# Biaxial strain in the (001) plane as a control on the in-plane stress of LaRh2As2 (P4/nmm)

Using r2SCAN in GPAW, we look for the biaxial strain in the (001) plane that brings the in-plane stress of LaRh2As2 (P4/nmm) to -2.5 GPa, allowing a tolerance of 0.2 GPa. No settings other than -1.5, -0.75, +0.75 and +1.5 % were considered in the runs.

At -0.75 %, the initial run returns -1.3 GPa. The current value is too high, and the physics offers a clear guide here: more stretching needs more tensile stress. Following this, the search turns to -1.5 %, where the value is -2.6 GPa. With the result now inside the tolerance, the search ends. It required two runs in all. Interpolated between the runs, the setting for exactly -2.5 GPa is about -1.442 %.